**Ga3In2P5 (R3m): solving for the biaxial strain in the (0001) plane at a given density**

Find the biaxial strain in the (0001) plane for which the density of Ga3In2P5 (R3m) is 4.54 g/cm³, to within 0.01 g/cm³. The density comes from PBEsol calculations in Quantum ESPRESSO 7.5. The available settings are -2.25, -1.5, -0.75 and 0 %. There are no runs at any other setting.

We start at 0 %. That gives 4.44 g/cm³.

We know that stretching a crystal usually lowers its density. With the current value too low, that points to -1.5 %, and the run there gives 4.54 g/cm³.

This lies within the tolerance of the target, and the search is done.